The share of Pd replaced by Ag at which the density of states near the Fermi level of Co5Pd2 (R-3m) comes to 1.025 states/eV per atom, within 0.006 states/eV per atom, is sought. Calculations were performed with PBE in the unnamed code. No settings other than 0, 25, 50, 75 and 100 % were considered in the calculations.

At 25 %, the first run yields 1.051 states/eV per atom. The result lies above the target. To find the direction, a second run is performed at 75 %, which yields 0.993 states/eV per atom. The target is estimated at about 47 % by a straight line through the two latest runs. The nearest setting that can be used is 50 %, and it gives 1.022 states/eV per atom. The target 1.025 states/eV per atom is thereby reached within the tolerance, and no further runs were made.